Si5Ge3 (Cm): strain along [100] under uniaxial stress required for a target uniaxial stress

The uniaxial stress of Si5Ge3 (Cm) is to be brought to 1.10 GPa (tolerance 0.20 GPa) by varying the strain along [100] under uniaxial stress. Each run uses Tersoff in LAMMPS 22 Jul 2025. The calculations can be done at -1.5, -0.75, +0.75 and +1.5 % and at no other settings.

Initial setting -0.75 %. Result: -1.20 GPa. The value is too low. More stretching needs more tensile stress, so the search moves to +0.75 %, which gives 1.17 GPa. The target was 1.10 GPa, and this result is within tolerance. Done. The interpolated setting for exactly 1.10 GPa is about +0.706 %.